Among 13 crystals of space group Pm-3m, we look for one with a density of 6.28 g/cm³, within 0.20 g/cm³. The density is calculated with MACE-MPA-0 in MACE for one candidate after another. The table below lists the mean atomic mass of each candidate, which is already known.

```
candidate  mean atomic mass (u)
Mg3CuO4                   25.06
Ba3CdO4                   73.55
Sr4SeS3                   65.70
Li3InB                    29.29
Zn3PbSe4                  89.90
Ti4O                      41.49
Ca3CO                     29.65
Mn4N                      46.75
TiIn3N4                   56.04
TcN                       55.50
CoRu3Si8                  48.90
Ga4P3N                    48.23
As                        74.92
```

For crystals of space group Pm-3m, earlier results suggest that mean atomic mass and density mostly rise together. A candidate with a higher mean atomic mass is therefore likely to have a higher density, and we choose accordingly.

The first candidate is Sr4SeS3, and its density comes out as 3.80 g/cm³.

This is too low, so we turn to a crystal with a higher mean atomic mass: Zn3PbSe4, whose mean atomic mass is 89.90 u. It gives 6.72 g/cm³.

Too high, then, and so the next candidate should have a lower mean atomic mass. We take As (74.92 u) and find 6.15 g/cm³.

This is the crystal we were looking for, and the search ends here after three runs.